**Which of the crystals of three elements has the wanted formation energy**

Among 13 crystals of three elements, I looked for one with a formation energy of -0.625 eV/atom to within 0.090 eV/atom, running HSE06 in VASP 6.6.1 on one candidate after the other.

Here is the volume per atom of each candidate, taken from earlier calculations:

| candidate | structure | volume per atom (Å³) |
|---|---|---|
| InPF6 | R-3 | 15.6 |
| TaGaO4 | P2/c | 10.6 |
| MgHgS2 | I-42d | 24.2 |
| BaSnF6 | R-3m | 15.4 |
| HfTiSe4 | Pc | 21.3 |
| Li6I3N | P-3m1 | 19.7 |
| Ga2BP3 | Imm2 | 17.0 |
| Ga2TeSe2 | I4_1md | 29.4 |
| SrSnO3 | Imma | 13.2 |
| ZnCu3S4 | P-43m | 18.1 |
| CdHg5Se6 | P31m | 29.4 |
| In2SbAs | P3m1 | 31.8 |
| ScCuSe2 | I-42d | 24.7 |

In earlier results for crystals of three elements, the volume per atom and the formation energy mostly rise together. A larger volume per atom therefore points to a higher formation energy, and that guides the choice. Starting with BaSnF6, the calculated formation energy is -3.215 eV/atom. Too low. The next candidate is In2SbAs, whose volume per atom is larger at 31.8 Å³, and it gives -0.260 eV/atom. The result is above the target, so I moved to a crystal with a smaller volume per atom, namely Ga2TeSe2 at 29.4 Å³. It gives -0.631 eV/atom. That result is within the tolerance of the target, so this is the crystal the search was after.